## Selecting from crystals of two elements by elastic constant C13

For 12 crystals of two elements, the question is which one has an elastic constant C13 of 54 GPa, give or take 5 GPa. The elastic constant C13 of each candidate is calculated in turn with r2SCAN in VASP.

Each candidate's volume per atom comes from earlier calculations and is shown in the following table.

```
candidate         volume per atom (Å³)
TaP (I4_1md)                    15.756
TaAl (P4/mmm)                   16.579
Si3Pb (P-4m2)                   24.551
WSe3 (P6/mmm)                   32.166
Ge3Sn (P-4m2)                   25.821
Si7Sn (I-42m)                   21.678
Ta2Co (I4/mcm)                  15.325
TaP (WC type)                   15.805
SiTe2 (I-42d)                   34.586
NiSe (NiAs type)                15.189
AlF3 (R-3c)                     10.694
Si7Ge (I-42m)                   20.425
```

For crystals of two elements, earlier results suggest that the elastic constant C13 is mostly lower where the volume per atom is larger. Candidates are chosen with this in mind. The first candidate is Ge3Sn, and its elastic constant C13 comes out as 40 GPa. Too low. The search turns to Si3Pb, whose volume per atom of 24.551 Å³ is smaller, and finds 47 GPa. Since the value is below the target, a candidate with a smaller volume per atom is chosen: Si7Sn, at 21.678 Å³. Its result is 57 GPa. This is the crystal that was looked for, so the search ends here.